Question: which of 10 crystals that contain oxygen has a density of 6.08 g/cm³, within 0.20 g/cm³? The density is calculated for one candidate at a time with PBEsol in GPAW 26.7.0. The table gives the known mean atomic mass of each candidate.

| candidate | structure | mean atomic mass (u) |
|---|---|---|
| Sr2ScVO6 | I4/m | 36.71 |
| SrMoTeO6 | P312 | 45.24 |
| SiO2 | Pna2_1 | 20.03 |
| Si2GePbO8 | C2 | 38.67 |
| RbNaTiO3 | C2/c | 34.05 |
| LuVO3 | cubic perovskite | 54.78 |
| CdTiO3 | R3c | 41.65 |
| HfWO5 | I4mm | 63.19 |
| Fe2Ni2O | Cmmm | 49.02 |
| SnTeO4 | Cmmm | 51.72 |

Among crystals that contain oxygen, those with a higher mean atomic mass have mostly had a higher density in earlier results. The choice follows this trend.

The first candidate, RbNaTiO3, gives 3.81 g/cm³.

Being below the target, this result points to a crystal with a higher mean atomic mass. Fe2Ni2O, whose mean atomic mass is 49.02 u, gives 7.69 g/cm³.

A linear estimate through the last two points gives a mean atomic mass of about 42.81 u. Candidate CdTiO3 (41.65 u) is nearest and gives 6.17 g/cm³.

The target was 6.08 g/cm³, and this crystal meets it. Search stopped after three runs.